**Tuning the density of Ta2O5 (Pbam) by biaxial strain in the (001) plane**

This section reports on a search for the biaxial strain in the (001) plane at which Ta2O5 (Pbam) attains a density of 6.17 g/cm³, with a tolerance of 0.02 g/cm³. All runs use PBEsol in VASP 6.6.1. The available settings are limited to -3, -2, -1 and 0 %, and calculations at intermediate values are not possible.

The initial run was made at 0 % and produced 6.02 g/cm³. It is established that stretching a crystal usually lowers its density. Given that the value so far is too low, the next setting to examine is −2 %, and its result is 6.31 g/cm³. A straight line through the last two runs reaches the target at about −1.0 %. The nearest available setting is −1 %, which gave 6.17 g/cm³. This lies within the tolerance of the target, and the search is concluded after three runs.